Let's find the biaxial strain in the (0001) plane at which the mean nearest-neighbour distance of LaLuO3 (P3m1) hits 2.2519 Å, within 0.0005 Å. We use Quantum ESPRESSO with PBE+D3(BJ) for each run. The settings we can run are -1.2, 0, +1.2 and +2.4 %, and those are the only ones available to us.

The first run is at +2.4 %, and it gives 2.2610 Å. The result is too high. It helps to recall that stretching a crystal usually moves its atoms apart. Following that, we try 0 %, which gives 2.2535 Å. That step went the right way but not far enough, so we go on to −1.2 %. It gives 2.2516 Å. This is close enough to 2.2519 Å, and we can stop after three runs.